### Searching antimony-doped crystals for a chosen change in volume per atom

This search goes through 11 antimony-doped crystals, calculating one change in volume per atom at a time with PBE+D3(BJ) in the unnamed plane-wave code, until one comes within 0.20 % of 2.39 %.

Earlier calculations give the distance to the site's neighbours for every candidate, as shown in the following table.

| candidate | crystal structure | defect | mean distance to neighbours (Å) |
|---|---|---|---|
| VWS4 | P-6m2 | Sb-doped, cell of 24 atoms | 2.5443 |
| TiPdMoS6 | Cm | Sb-doped, cell of 45 atoms | 2.8210 |
| NbWSe4 | P-6m2 | Sb-doped, cell of 24 atoms | 2.7118 |
| ZrGeTe4 | Cmc2_1 | Sb-doped, cell of 36 atoms | 2.9296 |
| NbSn2Se2S4 | P3m1 | Sb-doped, cell of 36 atoms | 2.9268 |
| Pt3SnSe6S2 | P3m1 | Sb-doped, cell of 48 atoms | 2.6522 |
| NbWO4 | P-6m2 | Sb-doped, +1.5% biaxial strain in the (0001) plane, cell of 24 atoms | 2.2480 |
| TaW3Te2S6 | P3m1 | Sb-doped, cell of 36 atoms | 3.0072 |
| TiPtSe4 | P-3m1 | Sb-doped, cell of 36 atoms | 2.6768 |
| HfSe2 | CdI2 type | Sb-doped, cell of 27 atoms | 2.8756 |
| In4Te2SeS | P3m1 | Sb-doped, cell of 32 atoms | 2.7897 |

For antimony-doped crystals, a larger distance to the site's neighbours has mostly gone together with a smaller change in volume per atom in earlier results, and this helps us decide which candidate to try. First, we calculate Sb-doped In4Te2SeS. The result is 0.65 %. Too low. The next choice is Sb-doped VWS4, with a smaller distance to the site's neighbours of 2.5443 Å, and it yields 4.19 %. From a linear estimate, a distance to the site's neighbours of about 2.6691 Å should hit the target. Of the remaining crystals, Sb-doped TiPtSe4 is closest at 2.6768 Å, and its result is 2.28 %. This crystal is the one we were looking for, so the search ends after three runs.